Searching among crystals of two elements for a chosen volume per atom

Task: among 11 crystals of two elements, locate one whose volume per atom lies within 0.7 Å³ of 12.3 Å³. Each candidate gets its own WC calculation in SIESTA 5.4.2. Each candidate comes with a known mean atomic mass, as follows:

| candidate | structure | mean atomic mass (u) |
|---|---|---|
| BaC2 | I4/mmm | 53.8 |
| BaO | NiAs type | 76.7 |
| AlN | P6_3/mmc | 20.5 |
| Cu3Te2 | P4mm | 89.2 |
| Ge3N4 | P6_3/m | 39.1 |
| SrGe4 | I4/mmm | 75.6 |
| WSb2 | Pnnm | 142.5 |
| CsBr | P6_3/mmc | 106.4 |
| InBi | P4/nmm | 161.9 |
| LaPd3 | Cu3Au type | 114.5 |
| MoP | rock salt | 63.5 |

The choice follows a trend from earlier results: in crystals of two elements, the mean atomic mass and volume per atom mostly rise together, so a higher mean atomic mass points to a larger volume per atom. We begin the search at WSb2, which yields 23.0 Å³. Too high. We pick CsBr with a lower mean atomic mass of 106.4 u and obtain 56.6 Å³. The value for CsBr drifts away from the target. The mean atomic mass guides the search only in part, and we proceed. We need a lower value and turn to AlN, with a lower mean atomic mass of 20.5 u. It returns 9.9 Å³. Linear estimate: a mean atomic mass of about 24.9 u. Nearest remaining candidate: Ge3N4 (39.1 u). Result: 12.7 Å³. The result meets the target of 12.3 Å³, so this crystal is the answer.